Which of 12 crystals that contain thallium has a volume per atom of 14.46 Å³, within 0.60 Å³? The volume per atom is calculated for one candidate at a time, with WC in SIESTA.

For each candidate, the known mean atomic mass is shown in the table.

```
candidate   structure  mean atomic mass (u)
NbTlF8           Amm2                 44.93
YTl         CsCl type                146.64
RbTlO2           R-3m                 80.46
InTlAg2S4         I-4                 82.90
TlPbI3           Cmcm                158.46
LiGa3Tl3Bi       P4mm                129.78
TlCuSe2         I-42d                106.47
Y3Mg2Tl         P-3m1                 86.62
CaTl        CsCl type                122.23
YTlSe2           R-3m                112.81
ZnGaTlO4          R3m                 57.64
TaTlF8           Amm2                 53.73
```

For crystals that contain thallium, earlier results link the mean atomic mass and the volume per atom. A higher mean atomic mass mostly means a larger volume per atom. The choice of candidates follows this rule.

1. First, YTl is calculated. The result is 26.27 Å³.
2. This is too high, so the next candidate has a lower mean atomic mass: Y3Mg2Tl, with 86.62 u. It gives 26.28 Å³.
3. For Y3Mg2Tl, the value moved away from the target. The rule of thumb fails here, and the mean atomic mass alone does not decide the result. The search continues. Since the value is too high, we move to a lower mean atomic mass. The candidate is NbTlF8 (44.93 u), which gives 14.01 Å³.

The value fits the target within the tolerance. The search ends after three runs.